# Finding the shear strain ε_xz that gives PbO2 (rutile) a chosen shortest interatomic distance

This page records a search for the shear strain ε_xz at which the shortest interatomic distance of PbO2 (rutile) comes to 2.193 Å, with a tolerance of 0.001 Å. All runs use PBE in the unnamed code. The runs are restricted to 0, +0.33, +0.67, +1, +1.33, +1.67 and +2 %. No other settings can be used.

A first calculation at 0 % yields 2.207 Å. The first setting tried sits at the edge of the range, and the result was too high. Only settings on one side are left to try. +1 % comes next and yields 2.197 Å. From a straight line through the last two runs, the target should lie near +1.40 %. A run at +1.33 %, the nearest setting on offer, gives 2.193 Å. That is close enough to the target of 2.193 Å, and the search stops after three runs.